## The strain along [0001] under uniaxial stress at which Al2GaInP4 (R3m) reaches the wanted volume per atom

I looked for the strain along [0001] under uniaxial stress at which Al2GaInP4 (R3m) has a volume per atom of 21.275 Å³, within 0.020 Å³. The runs used PET-OMat-S+D3(BJ) in UPET 0.3.1. The calculations can only be done at -1.5, -0.75, 0, +0.75 and +1.5 %, so those are the values to pick from.

The first run, at 0 %, gave 21.466 Å³. So far the value is too high. Since stretching a crystal usually gives it more volume, the next setting should be −0.75 %. It gives 21.371 Å³. A straight line through the two latest results hits the target near −1.51 %. The nearest setting is −1.5 %, and there the result was 21.281 Å³. This lies within the tolerance of the target. The search took three runs.